The target is a minimum direct gap of 0.844 eV for Ge5SnN8 (R-3m), within 0.007 eV. The setting to vary is the strain along [1-100] under uniaxial stress. Each run uses PBEsol in SIESTA 5.4.2. The structures used here come from a relaxation with PBE. The available settings are -1, 0, +1 and +2 %. No others can be used.

The first run is at 0 %. It gives 0.976 eV. This is too high. One run does not show which way to go. A second run at +2 % gives 0.841 eV. This is within the tolerance. The search ends. For exactly 0.844 eV, interpolation gives a setting of about +1.96 %.